## Steering the density of AlGa4InN6 (Cmmm) with the strain along [001] under uniaxial stress

Which strain along [001] under uniaxial stress puts the density of AlGa4InN6 (Cmmm) at 7.090 g/cm³, allowing 0.004 g/cm³ either way? Runs with r2SCAN in the unnamed code provide the answer. Runs were possible at a fixed set of values, namely -1.6, -0.8, 0, +0.8 and +1.6 %.

At 0 %, the first calculation yields 7.108 g/cm³.

A known effect guides the next step: stretching a crystal usually lowers its density. The value so far is too high. So the search moves to +0.8 %. That run gives 7.087 g/cm³. That counts as a match for 7.090 g/cm³. The search stops after two runs.